Among 12 crystals of space group P1, I look for one whose band gap is 3.8 eV within 0.2 eV. Each candidate gets its own PBEsol calculation in VASP.

For each candidate, the mean nearest-neighbour distance from earlier calculations is:

| candidate | mean nearest-neighbour distance (Å) |
|---|---|
| Al3GaPb2O8 | 1.845 |
| Ga2CuAgTe2SeS | 2.409 |
| MgZn3Si2Ge2N8 | 1.846 |
| AlGa2InSb4 | 2.673 |
| Li2SeC2SN2 | 1.499 |
| Na3LiB4O8 | 1.559 |
| AlIn7O12 | 2.068 |
| ZnCd2HgS4 | 2.424 |
| SiSn3Se4S4 | 2.343 |
| Cd4HgTe4Se | 2.731 |
| Al4B4Sb2AsP5 | 2.121 |
| K3NaH4S4 | 1.917 |

For crystals of space group P1, earlier results link a larger mean nearest-neighbour distance to a lower value of band gap in most cases. I pick candidates with this in mind.

I start with ZnCd2HgS4, which gives 0.7 eV. Since this falls short, the next candidate should have a smaller mean nearest-neighbour distance. I choose Na3LiB4O8, at 1.559 Å, and get 4.4 eV. Drawing a straight line through the last two points, I expect the target near a mean nearest-neighbour distance of 1.699 Å. I take Al3GaPb2O8, at 1.845 Å the nearest one left, and get 3.8 eV. That matches the target of 3.8 eV within the tolerance, and I stop after three runs.